At which biaxial strain in the (100) plane does CsAuI3 (I4/mmm) have a strain normal to the plane of 1.4 %? A deviation of up to 0.2 % is accepted. The search uses PBE calculations run in VASP 6.6.1. The set of accessible settings is limited to -2.4, -1.2, +1.2 and +2.4 %.

At +2.4 %, the first run gives -1.7 %. The last result was too low. It follows from physics that a crystal that is stretched in a plane usually gets thinner across it. The search accordingly proceeds to -1.2 %. The run gives 1.0 %. The last step went the right way but not far enough. The next run is at -2.4 %, further on. It gives 2.0 %. The settings -2.4 % and -1.2 % are neighbours in the range. The target of 1.4 % lies between their results. Neither result is within the tolerance. The closer one is -1.2 %, with 1.0 %. A straight line between the two results reaches the target at about -1.7 %.